Problem: find the strain along [0001] under uniaxial stress for which the volume per atom of TaNbCN (P3m1) equals 13.661 Å³ within a tolerance of 0.004 Å³. Calculations use PET-MAD-S 1.6 in UPET. Consider only -1.5, -0.75, 0, +0.75 and +1.5 %, since runs at any other setting are not possible here.

The first run, at −1.5 %, gives 13.576 Å³. The value so far is too low. Since stretching a crystal usually gives it more volume, the next setting is −0.75 %. It gives 13.594 Å³. The line through the two most recent results meets the target at roughly +2.04 %. Rounded to an available setting, this is +1.5 %, giving 13.664 Å³. Since this agrees with the target 13.661 Å³ within the tolerance, the search stops here.